## Reaching a target lattice parameter a in CsSnBr3 (cubic perovskite) through the share of Cs replaced by Rb

The task is to find the share of Cs replaced by Rb that gives CsSnBr3 (cubic perovskite) a lattice parameter a of 8.3366 Å within 0.0030 Å. Each run is a SevenNet-0 calculation in SevenNet. Calculations can only be done at 0, 33.3, 66.7 and 100 %.

Starting at 100 %, the result is 8.2816 Å. The first result, taken at the outermost setting, was under the target. The search can only move one way from there, so 66.7 % followed, giving 8.3026 Å.

Linearly, the last two runs point to about 13 %. The nearest setting is 0 %, and the calculation there gives 8.3369 Å. That meets the target within the tolerance, and the search ends there.